We look for the share of Al replaced by In that gives Al6SbAs3P2 (Cm) a volume per atom of 26.3 Å³, within 0.3 Å³. Each run is an r2SCAN calculation in the unnamed code. Runs were possible at a fixed set of settings only. These were 0, 16.7, 66.7, 83.3 and 100 %.

A first calculation at 16.7 % gives 23.9 Å³. The result is below the target. We need a second point to learn the direction. At 83.3 %, we get 27.5 Å³.

A linear estimate puts the target at roughly 61 %. We try 66.7 %, the nearest setting, and get 26.5 Å³. This is close enough to the target of 26.3 Å³. The search stops after three runs.